The target is a minimum direct gap of 1.8 eV, with a tolerance of 0.1 eV. The candidates are 12 crystals of space group P3m1. The minimum direct gap comes from LDA calculations in CP2K, one crystal at a time.

The mean atomic mass of each candidate is already known and listed below.

\begin{tabular}{lr}
\hline
candidate & mean atomic mass (u) \\
\hline
Ga3As2P & 65.0 \\
Al3AsP2 & 36.3 \\
Ga3AsP2 & 57.7 \\
GaAl3N4 & 25.8 \\
Mg6Te5Se & 71.9 \\
ScAlB2N4 & 18.7 \\
Zn2TeSe & 84.3 \\
CaZn2CdO4 & 43.4 \\
AlBPN & 20.7 \\
Sc2GeSb2Te7 & 108.3 \\
B3AsP2 & 28.2 \\
Sn4Se3S5 & 72.7 \\
\hline
\end{tabular}

The choice is guided by earlier results for crystals of space group P3m1. In these, a higher mean atomic mass mostly comes with a smaller minimum direct gap.

The first run is for Zn2TeSe. Its minimum direct gap is 0.4 eV. Below the target. The search turns to CaZn2CdO4, whose mean atomic mass is 43.4 u, a lower value. Its result is 0.8 eV. Too low. ScAlB2N4 is chosen next for its lower mean atomic mass of 18.7 u. The result is 1.8 eV. This crystal is the match. The search took three runs.